To find which of 13 crystals of four elements has a transverse speed of sound of 2.583 km/s, within 0.100 km/s, we run PET-MAD-S 1.6 calculations in UPET on one candidate at a time. Each candidate's mean atomic mass is already available:

| candidate | structure | mean atomic mass (u) |
|---|---|---|
| Al6SbAs3P2 | P3m1 | 47.53 |
| Ca3Ag3SbP2 | P-62m | 69.73 |
| WMoSi2Ge2 | P4mm | 80.20 |
| LiAl2AgTe4 | I-4 | 84.90 |
| TaW3C2N2 | Cm | 98.06 |
| CsRbSnF6 | P3m1 | 50.12 |
| In5SbAs2P2 | I-4m2 | 90.77 |
| CdHg4Te4Se | P1 | 150.41 |
| La2Ga4Pd3Ir | P4mm | 106.82 |
| Al3GaPN3 | Cm | 27.96 |
| SrLi2CdSb2 | Pmc2_1 | 76.24 |
| Mg3CdTe3S | Pmm2 | 75.02 |
| ZrHfTi2N4 | Pmm2 | 52.68 |

Among crystals of four elements, a higher mean atomic mass mostly goes with a lower transverse speed of sound, according to earlier results. This helps us choose.

Starting with Mg3CdTe3S, we get a transverse speed of sound of 1.903 km/s. The result is below the target, so we move to a lower mean atomic mass. The crystal ZrHfTi2N4, at 52.68 u, gives 4.694 km/s. Fitting a straight line to the last two points suggests a mean atomic mass of about 69.58 u. The candidate closest to that is Ca3Ag3SbP2 (69.73 u): 2.587 km/s. That is close enough to the target of 2.583 km/s, so this crystal is the answer.